I ask at which biaxial strain in the (001) plane the volume per atom of Ga3AlAs4 (Cm) reaches 22.974 Å³, within 0.030 Å³, and answer it with PBEsol calculations in the unnamed plane-wave code. The available settings are limited to -1, -0.5, 0, +0.5 and +1 %. No other settings can be run.

At +0.5 % the result is 22.850 Å³.
I next try +1 %, because the current value is too low and stretching a crystal usually gives it more volume. The run gives 22.992 Å³.
This result lies close enough to 22.974 Å³, and the search ends after two runs.